The search covers 13 films that contain gallium and stops at one whose ionisation energy is 7.3 eV, within 0.1 eV. Calculations use LDA in SIESTA 5.4.2, one candidate per run. These calculations start from structures relaxed with another method, PBE.

The table below collects the band gap of all candidates, as obtained in earlier calculations.

```
candidate	crystal structure	film	band gap (eV)
Li2AlGaO4(010)	C2/m	4.3 Å	1.9
GaInAs2(11-20)	R3m	8.4 Å	0.9
AlGaAsN(11-20)	R3m	7.1 Å	0.8
AlGa2As3(11-20)	P3m1	4.1 Å	1.7
GaCuSe2(110)	I-42d	4.0 Å	1.9
Al2Ga3Sb2As3(100)	I-4m2	8.4 Å	0.7
Al2GaSb3(11-20)	P3m1	4.4 Å	1.3
Ga2SbAs(11-20)	R3m	6.4 Å	0.2
AlGaO3(10-11)	R-3	16.3 Å	2.4
Al2Ga3As5(100)	Imm2	6.1 Å	0.3
ScGaN2(11-20)	P3m1	5.1 Å	1.4
Ga2AsP(11-20)	R3m	6.0 Å	0.4
AlGa2SbAs2(010)	Cm	6.3 Å	0.2
```

In films that contain gallium, the ionisation energy is mostly higher when the band gap is larger, as earlier results show. The search uses this trend to pick candidates.

1. The first run, for GaInAs2(11-20), yields an ionisation energy of 5.1 eV.
2. The result is too low, so the next candidate has a larger band gap: AlGaO3(10-11), with 2.4 eV. It gives 7.3 eV.

With this value inside the tolerance, the crystal is the one sought, and the workflow finishes after two runs.